For MnZn3 (P4/mmm), the biaxial strain in the (001) plane that brings the volume per atom to 13.029 Å³ within 0.020 Å³ was sought through calculations with PBEsol in VASP. No settings other than -0.8, 0, +0.8 and +1.6 % can be used in the calculations.

Initially, a value of 13.254 Å³ was obtained at +1.6 %. The result up to this point was too high. This, together with the fact that stretching a crystal usually gives it more volume, led to +0.8 % being calculated next, and 13.168 Å³ was obtained. According to a straight line through the two latest results, the target lies at about −0.49 %. At −0.8 %, the nearest possible setting, 12.972 Å³ was obtained. A straight line through the last two runs reaches the target at about −0.33 %. The nearest available setting, 0 %, gave 13.074 Å³. The search was concluded without success. Neighbouring settings −0.8 % and 0 % give results on either side of 13.029 Å³, but outside the tolerance. A linear estimate puts the target at roughly −0.35 %, while the best available result is 13.074 Å³, for 0 %.